**Transverse strain of ZnIn2SnO6 (R3) as a function of strain along [0001] under uniaxial stress**

We determine, with r2SCAN+rVV10 in the unnamed code, the strain along [0001] under uniaxial stress at which ZnIn2SnO6 (R3) attains a transverse strain of −0.3 % to within 0.1 %. The accessible settings are restricted to -2.4, -1.2, +1.2 and +2.4 %.

The run at −2.4 % returns 0.6 %.

With the value too high, the next step follows from physics: a crystal that is stretched in one direction usually shrinks across it. Hence +1.2 %, giving −0.3 %. This is within tolerance of the target, and no further runs are needed.